Finding the right pressure for a chosen volume per atom in ZnTe (P6_3mc)

We look for the pressure that gives ZnTe (P6_3mc) a volume per atom of 27.0 Å³, within 0.1 Å³. Each run is a PBEsol calculation in VASP. Runs were possible at a fixed set of settings only. These were 0, 2, 4 and 6 GPa.

The search begins at 0 GPa, with a result of 27.9 Å³. It is known that pressure lowers the volume per atom. With the value too high, the search turns to 2 GPa. The result there is 26.9 Å³. The target is reached, and the search ends after two runs. To hit 27.0 Å³ exactly, the setting would be roughly 1.80 GPa, judging by interpolation between the runs.